On the choice of strain along [010] under uniaxial stress for a specified volume per atom in BiSBr (Pnma)

Calculations with r2SCAN+D3(BJ), carried out in VASP 6.6.1, are used to find the strain along [010] under uniaxial stress at which BiSBr (Pnma) has a volume per atom of 27.55 Å³, to within 0.01 Å³. At settings other than 0, +1.2, +2.4 and +3.6 %, no runs could be done.

The first run, at 0 %, gives 27.46 Å³.

It is known that stretching a crystal usually gives it more volume. With the current value too low, the search therefore moves to +1.2 %, where the result is 27.55 Å³.

Since this value satisfies the tolerance, the search terminates after two runs.